Our goal here: a lattice parameter a of 7.3396 Å for Ga2TeSe2 (I4_1md), within 0.0100 Å, by choosing the right share of Se replaced by S. All runs are done with r2SCAN in the unnamed plane-wave code. The available settings are 0, 25, 50, 75 and 100 %. Nothing in between can be computed.

We start at 100 % and get 7.1388 Å. The first run used the setting at one end of the range, and its result was too low. That leaves only the settings on one side, so the next run uses 75 %, which gives 7.1903 Å. A linear estimate from the last two runs points to about 3 %. We take 0 %, the closest available setting, and get 7.3422 Å. This value is close enough to the target, and we stop after three runs.